At which biaxial strain in the (0001) plane does the minimum direct gap of NaYSe2 (R-3m) reach 3.65 eV, within 0.01 eV? Calculations with HSE06@PBE in GPAW are used to find out. The geometries come from an earlier relaxation with PBEsol. Only the settings -2.4, -1.6, -0.8 and 0 % can be computed.

The search begins at -0.8 %, which gives 3.73 eV.
The value is above the target, but the direction of change is not yet known. At 0 %, a second run gives 3.81 eV.
The last two runs, joined by a straight line, meet the target near -1.60 %. Of the available settings, -1.6 % is closest. It gives 3.65 eV.
This meets the tolerance. The search is complete.

All runs are collected in the following table, in chronological order.

<table>
<tr><th>strain (%)</th><th>minimum direct gap (eV)</th></tr>
<tr><td>-0.8</td><td>3.73</td></tr>
<tr><td>0</td><td>3.81</td></tr>
<tr><td>-1.6</td><td>3.65</td></tr>
</table>